We look for the biaxial strain in the (010) plane at which TaAs2 (C2/m) has a density of 10.82 g/cm³, within 0.01 g/cm³, and run PET-OMAD-S+D3(BJ) calculations in UPET to find it. A run is possible at -0.8, 0, +0.8 and +1.6 %, and at no setting in between or beyond.

The first run, at 0 %, gives 10.73 g/cm³. Because the value is too low and stretching a crystal usually lowers its density, the search chooses −0.8 % next. That run returns 10.82 g/cm³. This lies within the tolerance, so the search stops.